Finding the share of Se replaced by S that gives Sc2Ge2Se5 (P-3m1) the formation energy we want

The question was at which share of Se replaced by S the formation energy of Sc2Ge2Se5 (P-3m1) reaches -1.262 eV/atom, within 0.010 eV/atom. I answered it with rev-vdW-DF2 calculations in VASP 6.6.1. Keep in mind that the calculations can only be done at 0, 40, 60, 80 and 100 %.

The run at 40 % came first, with -1.108 eV/atom.

Since the value was too high and a single run gives no direction, I tried 0 % next and got -1.029 eV/atom.

Wrong direction. Going to the other side, at 60 %, gave -1.157 eV/atom.

Since the last step moved toward the target without reaching it, I continued to 80 % and got -1.201 eV/atom.

Right direction, not far enough. Going on to 100 % gave -1.263 eV/atom.

This lands close enough to the target of -1.262 eV/atom, and the search ended after five runs.